## Screening crystals of three elements for a chosen density

In this exercise, the density of 12 crystals of three elements is calculated candidate by candidate with MACE-MPA-0 in MACE 0.3.16, until one is found at 8.3 g/cm³ within 0.3 g/cm³.

The known values of the mean atomic mass for the candidates are given in the following table.

| candidate | structure | mean atomic mass (u) |
|---|---|---|
| ZnCO3 | R-3c | 25.08 |
| ZrTeO | P2_13 | 78.27 |
| Mg2TiO4 | P-3m1 | 22.92 |
| GaIn5N6 | P3m1 | 60.66 |
| Zn2SnS3 | P3m1 | 57.61 |
| TiRu2W | Pmma | 108.46 |
| Li2Si2O5 | I4_1/a | 16.67 |
| KBH4 | F-43m | 8.99 |
| TlCu2Se2 | I4/mmm | 97.88 |
| RbFe2As2 | I4/mmm | 69.40 |
| ZnGeN2 | P2_1/c | 41.51 |
| ZnAl2O4 | I4/mmm | 26.19 |

Among crystals of three elements, a higher mean atomic mass has mostly gone together with a higher density in earlier results. We use this tendency to choose among the candidates. The search starts at Li2Si2O5, whose calculated density is 1.8 g/cm³. Since the value is too low, the next candidate should have a higher mean atomic mass. We choose ZrTeO (78.27 u), which gives 7.3 g/cm³. A straight line through the last two results puts the target at a mean atomic mass of about 89.47 u. Of the remaining candidates, TlCu2Se2 comes nearest (97.88 u), and it gives 7.5 g/cm³. As the result is too low, we proceed to TiRu2W, whose mean atomic mass of 108.46 u is higher. The calculation gives 12.2 g/cm³. Consider what the calculations have established. By the guiding rule and the values already obtained, the sought crystal ought to have a mean atomic mass lying between 97.88 u and 108.46 u. Among the candidates not yet examined, none does. The search therefore finds no crystal, and the nearest result remains 7.5 g/cm³ for TlCu2Se2.